**Young's modulus across crystals of space group I-4: finding a match to the target**

Among 9 crystals of space group I-4, I looked for one with a Young's modulus of 61 GPa (within 5 GPa), calculating the candidates one after another with r2SCAN in GPAW.

Earlier calculations already give the formation energy for every candidate, as listed here:

\begin{tabular}{lr}
\hline
candidate & formation energy (eV/atom) \\
\hline
Mg2SiGeAs4 & -0.40 \\
Ga4Ge2SeS & -0.37 \\
Be2SiGeP4 & -0.40 \\
ZnBeGeSnP4 & -0.28 \\
ZnAlCdAgS4 & -0.92 \\
NaAl2AgSe4 & -0.97 \\
Al4SeC2S & -0.67 \\
NaGa2AgSe4 & -0.77 \\
Be2SiGeAs4 & -0.28 \\
\hline
\end{tabular}

Earlier results for crystals of space group I-4 show that those with a higher formation energy mostly have a higher Young's modulus, which helps guide the choice of the next candidate.

The search begins with Al4SeC2S, for which the Young's modulus is 177 GPa.

That is too high, so the next candidate should have a formation energy that is lower: NaAl2AgSe4, with -0.97 eV/atom. It gives 37 GPa.

A linear estimate from the last two results points to a formation energy of roughly -0.92 eV/atom. The nearest remaining crystal is ZnAlCdAgS4 (-0.92 eV/atom), and its result is 63 GPa.

This is the one we were after, which ends the search after three runs.